Here we search for the pressure that gives SnO2 (rutile) a band gap of 1.02 eV, with a tolerance of 0.02 eV, by running PBEsol calculations in VASP 6.6.1. Runs are available at 0, 1.5, 3 and 6 GPa and at no other settings.

We start at 0 GPa and get 0.88 eV. The value from the first run, made at the end of the range, is too low. The remaining settings all lie on one side, so 1.5 GPa comes next. It yields 0.96 eV. Drawing a straight line through the last two results, we expect the target near 2.6 GPa. We run at 3 GPa, the closest setting we can use, and get 1.03 eV. That result is close enough to 1.02 eV, and we can stop.